Dependence of the minimum direct gap of BaCaTi2O6 (Pmm2) on strain along [010] under uniaxial stress

Aim: to find the strain along [010] under uniaxial stress at which the minimum direct gap of BaCaTi2O6 (Pmm2) reaches 2.323 eV, within 0.010 eV. Method: PBE calculations in VASP 6.6.1. Calculations can be carried out at the following settings only: 0, +1.5, +3 and +4.5 %.

At 0 % the first result is 2.616 eV.

The first run used an end setting of the range and its result was too high, so only settings on one side remain. The next is +3 %, which gives 2.370 eV.

Not far enough yet. The next setting, +4.5 %, lies further in the same direction and returns 2.321 eV.

The result agrees with the target of 2.323 eV to within the tolerance, so the search is complete after three runs.

Exactly 2.323 eV would, by interpolation, correspond to about +4.44 %.

The following table lists the runs in full, in the order in which they were done.

```
strain (%)  minimum direct gap (eV)
0                             2.616
3                             2.370
4.5                           2.321
```